To find the thickness of a film with (100) faces at which the ionisation energy of KCdSb (P4/nmm) comes to 2.98 eV (within 0.02 eV), I ran r2SCAN calculations in GPAW 26.7.0. As for the grid, it covers 4.8, 9.6, 14.4 and 19.2 Å and nothing in between, since no other settings could be run.

A first run at 14.4 Å yields 3.34 eV. Since the value is too high and a single point gives no direction, I tried 4.8 Å next, which gives 2.98 eV. That is within tolerance of the target, so the search stops here.